The question is which of 11 crystals that contain antimony has a shear modulus of 23.43 GPa, within 1.00 GPa. The shear modulus is calculated with SevenNet-l3i5 in SevenNet, one candidate at a time.

Input data: the mean nearest-neighbour distance of each candidate, from earlier calculations.

| candidate | structure | mean nearest-neighbour distance (Å) |
|---|---|---|
| Li2Zn2GaSb | Pm | 2.6284 |
| AlSb3As4 | Pmm2 | 2.6406 |
| AlGa3In2Sb6 | Cm | 2.7226 |
| SrPbSb4O12 | P-31m | 2.0859 |
| LaYCu2Sb4 | P4mm | 2.9175 |
| Al5Sb3As2 | I-4m2 | 2.5958 |
| In5SbAs3P | R3m | 2.6719 |
| Li2SbAsO6 | R3 | 1.9290 |
| Y4SbClO4 | C2/m | 2.4230 |
| TaSbO5 | P1 | 1.9453 |
| AuPdSnSb | P3m1 | 2.7948 |

Earlier results cover crystals that contain antimony. Within this group, the shear modulus is mostly lower when the mean nearest-neighbour distance is larger. This trend guides the next choice.

The search starts with TaSbO5. The calculated shear modulus is 72.62 GPa.

Since the value is too high, LaYCu2Sb4 follows. Its mean nearest-neighbour distance of 2.9175 Å is larger. The calculation gives 23.57 GPa.

This crystal matches the target of 23.43 GPa. The search is complete after two runs.